Selecting from crystals of two elements a crystal of given Drude plasma energy

To identify, among 9 crystals of two elements, a crystal with a Drude plasma energy of 6.78 eV to within 0.20 eV, r2SCAN calculations in the unnamed plane-wave code are carried out for one candidate after another. From earlier work, the Fermi velocity is available for each of the candidates, and is collected in the following table.

```
candidate  structure  mean Fermi velocity (×10⁵ m/s)
TiTa3           Cmmm                             3.5
ScS        rock salt                             7.5
NiCu3           Pmmm                             5.0
VP         NiAs type                             2.4
NiIr3         P4/mmm                             4.5
VS           WC type                             3.5
Ti2Cu         I4/mmm                             3.6
Ti3W          P4/mmm                             3.0
Al3Ag           Cmmm                            11.0
```

The choice is guided by earlier results for crystals of two elements, in which the Drude plasma energy is mostly higher where the Fermi velocity is higher.

1. The calculation for NiCu3, the first candidate, yields 6.10 eV.
2. To raise the result, a candidate with a higher Fermi velocity is needed, and ScS (7.5 ×10⁵ m/s) is calculated next, giving 6.68 eV.

The result agrees with the target of 6.78 eV to within the tolerance, so this crystal is the one required.